Finding the pressure that gives Si5SnPbC5 (P3m1) the wanted volume per atom

At which pressure does the volume per atom of Si5SnPbC5 (P3m1) come to 13.19 Å³, within 0.02 Å³? We answer this with calculations using LDA in VASP. The settings available for the runs were 0, 1, 2 and 4 GPa, and no others.

Starting with 2 GPa, we get 12.92 Å³. The value so far is too low. Since pressure lowers the volume per atom, the next setting should lie on the side that corrects this, so we try 1 GPa, which gives 13.03 Å³. Going by a straight line through the last two runs, the target lies at about -0.5 GPa. So the next run is at 0 GPa, the nearest possible setting, which gives 13.19 Å³. The result is within the tolerance, so the search is complete after three runs in total.

All of the runs described above are gathered in the table that follows, in the order they were made.

| pressure (GPa) | volume per atom (Å³) |
|---|---|
| 2 | 12.92 |
| 1 | 13.03 |
| 0 | 13.19 |